## Finding a crystal with a given formation energy among crystals that contain aluminium

PET-OMat-S calculations in UPET are run on 9 crystals that contain aluminium, one at a time, until one shows a formation energy of 0.0420 eV/atom within 0.0100 eV/atom. The mean nearest-neighbour distance of every candidate is known from earlier calculations and listed below.

| candidate | structure | mean nearest-neighbour distance (Å) |
|---|---|---|
| AlPtPb | Imma | 2.76 |
| Al2Ga3InP6 | P-4m2 | 2.40 |
| Al2In3As4N | R3m | 2.44 |
| GaAlAs2 | P3m1 | 2.48 |
| AlCo2Cu2 | Imm2 | 2.49 |
| Ta3Al3C5 | P6_3/mmc | 2.09 |
| Al2In2Sb3As | Imm2 | 2.78 |
| ScAl2In3N6 | P31m | 2.00 |
| AlIn3As4 | Cc | 2.58 |

In earlier results on crystals that contain aluminium, the formation energy was mostly higher for those with a larger mean nearest-neighbour distance. This trend guides the choice.

1. For Ta3Al3C5, the first candidate, the calculated formation energy is -0.3307 eV/atom.
2. To raise the value, the next choice has a larger mean nearest-neighbour distance: AlIn3As4, with 2.58 Å, giving -0.2843 eV/atom.
3. The value is too low. Moving to a larger mean nearest-neighbour distance, we take Al2In2Sb3As, whose mean nearest-neighbour distance is 2.78 Å, and obtain 0.0397 eV/atom.

This crystal is the one that was looked for, so the search ends after three runs.